Finding the right strain along [11-20] under uniaxial stress for a chosen volume per atom in CoIr (R-3m)

For CoIr (R-3m), the aim is a volume per atom of 12.388 Å³, within 0.008 Å³. The question is what strain along [11-20] under uniaxial stress gets there, and AM05 calculations in VASP answer it. Here the choice is restricted: a run can be set up at -0.8, 0, +0.8 and +1.6 %, but nowhere else.

A first calculation is made at 0 %. It returns 12.334 Å³. It is well established that stretching a crystal usually gives it more volume. Given that the current value is too low, +1.6 % is the natural next choice, and it yields 12.440 Å³.

Drawing a straight line through the last two results points to roughly +0.82 %. The closest setting on offer, +0.8 %, yields 12.388 Å³. That meets the target within the tolerance, so no further runs are needed.